The goal is the pressure that brings the volume per atom of ZnAg2SnS4 (I-42m) to 20.919 Å³, within 0.080 Å³. We calculate with PBEsol in VASP. A run is possible at 0, 1.5, 3, 4.5 and 6 GPa, and at no setting in between or beyond.

We start at 0 GPa and obtain 22.245 Å³. So far the result is too high. Because pressure lowers the volume per atom, the next run uses 3 GPa and obtains 21.342 Å³. The last two runs, joined by a straight line, point to about 4.4 GPa. The closest available setting, 4.5 GPa, gives 20.957 Å³. That matches the target of 20.919 Å³ within the tolerance, and the search ends after three runs.